Target: an elastic constant C44 of 26.98 GPa, within 3.00 GPa. Candidates: 11 crystals of the CsCl type. Method: SevenNet-l3i5 in SevenNet 0.13.0, one candidate per run. Earlier calculations give the volume per atom of each candidate:

```
candidate  volume per atom (Å³)
NbCu                     15.299
AlIr                     13.731
SrCd                     33.942
VMn                      11.884
FeCo                     11.482
MgAu                     18.106
NiSi                     11.293
ScAl                     19.313
ScAg                     20.384
AlRh                     13.578
AlCo                     11.629
```

For crystals of the CsCl type, earlier results link a larger volume per atom to a lower elastic constant C44 in most cases. Candidates are chosen with this in mind.

For ScAl, the first candidate, the elastic constant C44 is 40.48 GPa. This is too high, so the next candidate has a larger volume per atom: ScAg, with 20.384 Å³. It gives 28.21 GPa. The crystal meets the criterion, so no further candidate is needed. Total: two runs.